Biaxial strain in the (100) plane as a control on the density of TaNbRu6 (P4/mmm)

For TaNbRu6 (P4/mmm), the goal is a density of 12.425 g/cm³ within 0.020 g/cm³, and the biaxial strain in the (100) plane that gives it is sought through PET-OMat-S calculations in UPET 0.3.1. Runs are possible at -1.5, -0.75, 0, +0.75 and +1.5 % only, so the answer has to be one of these settings.

At 0 %, the first run yields 12.336 g/cm³. It is known that stretching a crystal usually lowers its density. With the current value too low, this points to −0.75 %, and the result there is 12.414 g/cm³. That result lies close enough to 12.425 g/cm³, so no further run is needed.